For Ga2InN3 (R3), we search for the biaxial strain in the (0001) plane that gives a volume per atom of 12.93 Å³ within 0.05 Å³. The runs use PBE in VASP 6.6.1. Calculations are available only at -2.4, -1.2, 0, +1.2 and +2.4 %.

A first run at 0 % yields 13.14 Å³. The value so far is too high. Since stretching a crystal usually gives it more volume, the next run uses -1.2 %. It gives 12.91 Å³. This is within the tolerance of the target, so the search stops.